## Finding the strain along [010] under uniaxial stress that gives AuPdSn8 (C222) a set density

Goal: a density of 8.846 g/cm³ ± 0.009 g/cm³ for AuPdSn8 (C222), by varying the strain along [010] under uniaxial stress. Calculations: LDA, VASP. The calculations can be run at -3, -1.5, 0, +1.5 and +3 % and at no other setting.

Start at 0 %, which gives 8.822 g/cm³.

The value is too low. Since stretching a crystal usually lowers its density, the next setting is −3 %, which gives 8.916 g/cm³.

Between −3 % and 0 % the target is crossed. At −1.5 %: 8.868 g/cm³.

The search ends without a match. The results for −1.5 % and 0 % enclose 8.846 g/cm³, yet both miss the tolerance, −1.5 % being closer with 8.868 g/cm³. A straight line gives about −0.8 %.